This work finds, by PBE+D3(BJ) calculations with VASP, the biaxial strain in the (0001) plane for which the band gap of W4Se5S3 (P3m1) equals 0.707 eV to within 0.003 eV. Runs are available at -2, -1, 0, +1 and +2 % and at no intermediate values.

We start at 0 % and obtain 0.716 eV. Above target after one run, the search continues at +2 %, with a result of 0.564 eV.

The results at 0 % and +2 % bracket the target. At +1 %, between them, the value is 0.701 eV. Since neither 0 % nor +1 % gives a result within the tolerance, no setting is found, even though these neighbours bracket the target of 0.707 eV. The closest is +1 %, at 0.701 eV. By linear interpolation, the target corresponds to about +0.6 %.